### A target density among crystals that contain oxygen

Which of 12 crystals that contain oxygen has a density of 8.169 g/cm³, to within 0.200 g/cm³? The density is calculated with LDA in the unnamed plane-wave code, one candidate at a time.

Each candidate's mean atomic mass is known beforehand. The values are as follows.

| candidate | mean atomic mass (u) |
|---|---|
| SrSc2SnO6 (R32) | 39.22 |
| Sc3GaO6 (R3) | 30.06 |
| CaGeSnPb5O2 (Amm2) | 129.94 |
| WSb2O6 (Aea2) | 58.15 |
| Zn3CdO4 (C2/m) | 46.57 |
| In2CdSiO6 (I4/m) | 46.61 |
| TaNbVWO8 (Pm) | 53.05 |
| VAlO3 (R3c) | 25.18 |
| BaTiO3 (cubic perovskite) | 46.64 |
| ZrHf3O8 (Cmmm) | 62.89 |
| ZnCdO2 (P3m1) | 52.45 |
| ZrTi2Pb3O9 (Cm) | 63.50 |

In earlier results for crystals that contain oxygen, the density was mostly higher where the mean atomic mass was higher. This rule, limited to crystals that contain oxygen, informs the selection. The search starts with In2CdSiO6, whose density comes out at 7.037 g/cm³. Too low. The next candidate should have a higher mean atomic mass, so ZrTi2Pb3O9 (63.50 u) is tried. It gives 8.315 g/cm³. That result meets the target of 8.169 g/cm³, and the search stops after two runs.